**Finding the biaxial strain in the (010) plane that gives TiNbO4 (Pnc2) a target strain normal to the plane**

This workflow looks for the biaxial strain in the (010) plane that brings the strain normal to the plane of TiNbO4 (Pnc2) to -1.04 %, with a tolerance of 0.10 %. The calculations use PBEsol in VASP. The set of settings for which runs can be carried out is fixed to -1, -0.5, +0.5 and +1 %.

The first run, at -1 %, gives 1.29 %.

Because a crystal that is stretched in a plane usually gets thinner across it, and the value so far is too high, the workflow moves to -0.5 %. This run gives 0.65 %.

A straight line through the last two runs reaches the target at about +0.82 %. The nearest available setting is +1 %, which gives -1.30 %.

With the target between the values found at -0.5 % and +1 %, the search continues at +0.5 %, in between. The result is -0.64 %.

The target of -1.04 % lies between the results for +0.5 % and +1 %, which are neighbouring settings, but neither result is within the tolerance. The closest is +1 %, with -1.30 %. A straight line between the two results reaches the target at about +0.80 %.